For Li2TaNbO6 (R-3), we looked for the biaxial strain in the (0001) plane at which the band gap was 2.777 eV, give or take 0.007 eV. We ran PBE in Quantum ESPRESSO at one setting after another. We could only run calculations at -1.5, 0, +1.5 and +3 %, so we limited the search to these settings.

The first run, at 0 %, gave 2.821 eV. The result was too high. With only one point we could not know which way to go, so a second run at +3 % followed. It gave 2.709 eV. The last two runs defined a straight line, which met the target at about +1.2 %. We chose +1.5 % as the nearest setting, and it gave 2.772 eV. Since this was close enough to the target of 2.777 eV, no further runs were needed.